One by one, 13 crystals of space group Imm2 that contain selenium can be calculated with PBEsol in Quantum ESPRESSO. The question is which of them has a minimum direct gap of 1.19 eV, within 0.06 eV.

The following table lists the formation energy of the candidates, known from earlier calculations.

```
candidate    formation energy (eV/atom)
Sc2GeTe2Se2                     -0.9794
CaZn2SeS2                       -1.0761
ZnCd4Se3S2                      -0.6051
Zn3Hg2SeS4                      -0.5295
MgZn2Se2S                       -0.8920
Zn2CdSe2S                       -0.6520
MgZn3CdSe5                      -0.7380
Zn2BeSe2S                       -0.7461
Zn4CdSe4S                       -0.6627
MgZn4Se4S                       -0.8008
Al2SeS2                         -0.9618
Mg2Hg3Se5                       -0.5854
Cd5TeSeS3                       -0.5423
```

A pattern from earlier results for crystals of space group Imm2 that contain selenium helps here: those whose formation energy is higher mostly have a minimum direct gap that is smaller.

First up is MgZn4Se4S, which gives 1.46 eV. The result is too high. Aiming lower, we pick a candidate with a higher formation energy, namely MgZn3CdSe5 with -0.7380 eV/atom, and obtain 1.15 eV. That is close enough to the target to end the search, after two runs, with this crystal.